### Search over thickness of a film with (11-20) faces for a set electron affinity in ScAlN2 (P3m1)

The aim is to find the thickness of a film with (11-20) faces at which the electron affinity of ScAlN2 (P3m1) reaches 2.565 eV, to within 0.020 eV. Calculations with PBE in VASP 6.6.1 are used for this. Only the following settings can be calculated: 5, 6.7, 8.3 and 10 Å.

The search starts at 6.7 Å, which gives 2.174 eV. This lies below the target, and one point gives no direction. A second run at 5 Å returns 2.572 eV. That is close enough to 2.565 eV, and the search finishes here.